This section asks which of 8 crystals that contain aluminium reaches a shear modulus of 102.63 GPa, to within 2.00 GPa. Candidates are calculated one by one with SevenNet-0 in SevenNet 0.13.0. The formation energy of each candidate is known from earlier calculations. The following table lists these values.

```
candidate      structure  formation energy (eV/atom)
Al4NiAgRu2          R-3m                       −0.53
AlInPd      half-Heusler                       −0.50
Hf2AlCu             P3m1                       −0.11
TaNbAl2O8           Immm                       −2.81
Al5AsP4            I-4m2                       −0.62
AlIn2As2P          I-4m2                       −0.32
MnAlInCu            P4mm                       −0.07
TiNbAlC            P-6m2                       −0.67
```

Earlier results for crystals that contain aluminium point to a relation between formation energy and shear modulus. A higher formation energy mostly comes with a lower shear modulus. The search is guided by this relation. Beginning with AlIn2As2P, the calculated shear modulus is 25.45 GPa. A result that is too low calls for a lower formation energy. The candidate TaNbAl2O8 has −2.81 eV/atom. It yields 102.94 GPa. With this result, the target of 102.63 GPa is met within the tolerance. The crystal sought has thus been found.